Calculations with PBE in VASP 6.6.1 were run for TiRu (CsCl type) to find the share of Ti replaced by W giving a lattice parameter a of 3.0819 Å, within 0.0003 Å. Runs were limited to 0, 6.25, 12.5 and 25 %, and the answer was sought among these settings only.

A first run was made at 0 %. It gave 3.0797 Å. The first result, obtained at the end of the available range, was too low. Only one direction was left to search, and 6.25 % was tried next. It gave 3.0813 Å. The change was in the right direction but too small, so we went on to 12.5 % and obtained 3.0829 Å. Both 6.25 % and 12.5 % were run, and their results bracketed 3.0819 Å without either falling inside the tolerance. The nearer one was 6.25 %, which gave 3.0813 Å. Joining the two results by a straight line suggested that the target would be met at about 8.6 %.